# Finding a crystal with a given Debye temperature among crystals of space group R3m

Among 10 crystals of space group R3m, the one with a Debye temperature of 191.42 K is to be found, to within 10.00 K. The candidates are calculated one at a time in MACE with MACE-MPA-0.

The mean atomic mass of each candidate is already known and is listed in the following table.

| candidate | mean atomic mass (u) |
|---|---|
| Si9Ge5 | 44.0 |
| Al4SbAs2P | 51.3 |
| Mg2Zn2CdS5 | 45.2 |
| AlIn3Sb3N | 93.8 |
| Al2Ga3As3N2 | 51.6 |
| Ni2MoSi3 | 49.6 |
| VTl3SeS3 | 104.9 |
| Ga4SiPb | 85.7 |
| KScPBr | 48.7 |
| AgInTe2 | 119.5 |

From earlier results it is known that, for crystals of space group R3m, the Debye temperature is mostly lower when the mean atomic mass is higher. This rule, which is limited to crystals of space group R3m, is followed here.

To begin with, the Debye temperature of VTl3SeS3 is calculated. It is 140.22 K.

This result is too low, so a crystal with a lower mean atomic mass is chosen next: AlIn3Sb3N, whose mean atomic mass is 93.8 u. It gives 187.59 K.

This crystal is therefore the one that was looked for, and the search is complete.